MgSnO3 (R32): finding the strain along [11-20] under uniaxial stress that gives the wanted density

For MgSnO3 (R32), which strain along [11-20] under uniaxial stress gives a density of 5.58 g/cm³? A result within 0.01 g/cm³ counts. We find out with PBEsol in VASP 6.6.1. Keep the available settings in mind. They are -2.4, -1.2, 0, +1.2 and +2.4 %, and nothing in between.

First run: at −1.2 %, we get 5.63 g/cm³. With the value too high, we look to what we know: stretching a crystal usually lowers its density. This points to 0 %, which gives 5.61 g/cm³. That step went the right way, but not far enough. The next run is at +1.2 %, further on. It gives 5.58 g/cm³. Good, that is within the tolerance. No more runs are needed.